Tuning the band gap of Hf2Se3S (P3m1) by biaxial strain in the (0001) plane

To find out which biaxial strain in the (0001) plane brought the band gap of Hf2Se3S (P3m1) to 0.25 eV (within 0.02 eV), I did a series of calculations in CP2K with rev-vdW-DF2. Runs were possible at -1, 0, +1 and +2 % and at no other settings.

The starting point was 0 %, and the run there gave 0.41 eV. Too high, and one point was not enough to know the direction. A second run at -1 % gave 0.26 eV. With that run inside the tolerance, the search was complete after two runs.